Adjusting the strain along [100] under uniaxial stress to reach a wanted density in Al2Ga2AsN3 (Pm)

Problem: at which strain along [100] under uniaxial stress does the density of Al2Ga2AsN3 (Pm) reach 4.83 g/cm³, within 0.01 g/cm³? We answer this with calculations using PBEsol in VASP 6.6.1. The allowed settings are -2, -1, 0, +1 and +2 %, and no others.

Start with a run at -1 %. This gives 4.85 g/cm³. We have a value that is too high. It is known that stretching a crystal usually lowers its density. That points the search toward 0 %. With 0 % we obtain 4.82 g/cm³. This lies within the tolerance, so we are done.